The lattice parameter a of Al4As3P (I-42m) should come to 5.99 Å, within 0.02 Å. Runs with PBEsol in GPAW 26.7.0 search for the share of As replaced by Sb that gives it. Settings are limited to 0, 33.3, 66.7 and 100 %.

The search starts at 0 %, which gives 5.63 Å.

The opening run took the outermost setting and fell short of the target. This leaves a single direction open. Moving to 66.7 % gives 5.87 Å.

Right direction, not far enough. Next is 100 %, which gives 5.98 Å.

The result is within tolerance, which ends the search after three runs.